Our question: at what biaxial strain in the (001) plane does the volume per atom of Ti2ZnPd (P4/mmm) reach 15.19 Å³, within 0.01 Å³? We answer it with PBEsol calculations in VASP. The answer must come from the settings we can actually run. Those are -1, 0, +1 and +2 %, and only those.

Our starting point is 0 %. There the value is 15.11 Å³. We are too low at the moment. Recall that stretching a crystal usually gives it more volume. This points us to +2 %, which gives 15.22 Å³.

From a straight line through the last two results, we expect the target near +1.5 %. The nearest setting on offer is +1 %. There we get 15.17 Å³. No setting reaches the target. The target of 15.19 Å³ lies between the results for +1 % and +2 %, which are neighbours, but neither is within the tolerance. The closest is +1 %, with 15.17 Å³. A straight line between the two results reaches the target at about +1.4 %.